# Finding the pressure that gives AlRu (CsCl type) the wanted mean nearest-neighbour distance

Problem: at which pressure does the mean nearest-neighbour distance of AlRu (CsCl type) reach 2.565 Å, to within 0.002 Å? We answer this with r2SCAN calculations in GPAW 26.7.0. Keep in mind that calculations are available only at 0, 3, 6 and 12 GPa, so the answer has to be one of these settings.

We start at 0 GPa and obtain 2.587 Å. So far the result is too high. Recall that pressure usually brings the atoms closer together. Following that, we try 3 GPa next and obtain 2.576 Å.

A straight line through the last two runs reaches the target at about 6.0 GPa. The nearest available setting is 6 GPa, which gives 2.565 Å. The target is met within the tolerance, and the search is complete.

The following table gathers every run from the steps above, in the order they were made.

| pressure (GPa) | mean nearest-neighbour distance (Å) |
|---|---|
| 0 | 2.587 |
| 3 | 2.576 |
| 6 | 2.565 |